### Selecting from crystals that contain strontium by band gap

The aim is to find, among 12 crystals that contain strontium, a crystal whose band gap is 2.20 eV to within 0.20 eV. The band gap was computed with PBE in GPAW, one candidate at a time.

For each candidate, the volume per atom is already known from earlier calculations, as listed below.

```
candidate,volume per atom (Å³)
BaSrHfSnO6 (I-4),14.31
Sr2VInO6 (P4/mmm),13.23
BaSrHfTiO6 (Cm),13.62
Sr2ZrHfS6 (P-3m1),25.02
SrZrTe3 (P6_3/mmc),33.74
SrZnPdSi2 (I-4m2),18.85
SrRh2Ge2 (I4/mmm),19.54
SrCaHfGeO6 (F-43m),12.52
Sr2ZrGeO6 (Fm-3m),12.78
SrPb2TeO6 (Fm-3m),15.75
Na2Sr6BiSbO12 (R-3),15.39
Sr2MgWO6 (Fm-3m),12.76
```

Earlier results for crystals that contain strontium show that those with a larger volume per atom mostly have a smaller band gap. We use this to guide the choice of candidates. The first candidate is SrZrTe3, whose band gap comes out as 0.00 eV. The value lies below the target. A crystal with a smaller volume per atom is therefore next: Sr2ZrHfS6, whose volume per atom is 25.02 Å³. It gives 0.00 eV. This is below the target, so we turned to SrPb2TeO6, whose volume per atom of 15.75 Å³ is smaller. Its result is 2.12 eV. With this result, the crystal is identified after three runs.